Finding the biaxial strain in the (0001) plane that gives BiSbTe2 (P3m1) the wanted mean nearest-neighbour distance

Task: find the biaxial strain in the (0001) plane at which the mean nearest-neighbour distance of BiSbTe2 (P3m1) reaches 3.0461 Å, within 0.0010 Å. We answer this with SevenNet-l3i5+D3(BJ) calculations in SevenNet 0.13.0. Pick the setting from this list: -1.2, 0, +1.2 and +2.4 %. Other values cannot be run.

We start at 0 %. The result is 3.0547 Å. So far the result is too high. We use a known fact here: stretching a crystal usually moves its atoms apart. This points to -1.2 %, which gives 3.0463 Å. This is within the tolerance, so the search ends.